We look among 11 crystals that contain yttrium for one with a band gap of 4.9 eV, to within 0.2 eV. Each candidate is calculated separately with r2SCAN in VASP. Before these calculations, all structures had been relaxed with PBE. For each candidate the mean atomic mass is known in advance. The values are as follows.

```
candidate          mean atomic mass (u)
YAl4Ga2InO12 (R3)                 32.15
YSc2GaN4 (R3m)                    38.07
YSc2AlO6 (R3)                     30.18
Y3Al3In2N8 (Pm)                   43.09
LuYTa2O8 (P2)                     62.81
YAl3Ga2N6 (Cm)                    32.78
YAl2InN4 (Cmmm)                   39.21
Y2TaNbO8 (P2)                     48.30
YIn2N3 (Immm)                     60.09
Y2Ni12As7 (P-6)                   66.98
Y2GaPb2As (Amm2)                 122.81
```

For crystals that contain yttrium, previous results indicate that the band gap mostly falls as the mean atomic mass rises: a higher mean atomic mass tends to mean a smaller band gap. The choice of candidate follows this trend.

We start with YAl4Ga2InO12. It gives 3.5 eV. The result falls short, so we pick YSc2AlO6, with a lower mean atomic mass of 30.18 u. Its result is 4.9 eV. This crystal meets the target of 4.9 eV within the tolerance, so it is the one we were looking for, found after two runs.